**Finding the biaxial strain in the (11-20) plane that gives GdS (rock salt) the density we want**

We want to find the biaxial strain in the (11-20) plane at which GdS (rock salt) has a density of 7.34 g/cm³, give or take 0.03 g/cm³. To get there, we run PBEsol in VASP. The runs are limited to -3, -1.5, 0, +1.5 and +3 %, with nothing in between.

At 0 %, the result is 7.47 g/cm³. We know that stretching a crystal usually lowers its density. With the current value too high, the sensible next step is +1.5 %, and that gives 7.33 g/cm³. That lands inside the tolerance around the target of 7.34 g/cm³, so we stop. Interpolated between the runs, the setting for exactly 7.34 g/cm³ would be around +1.39 %.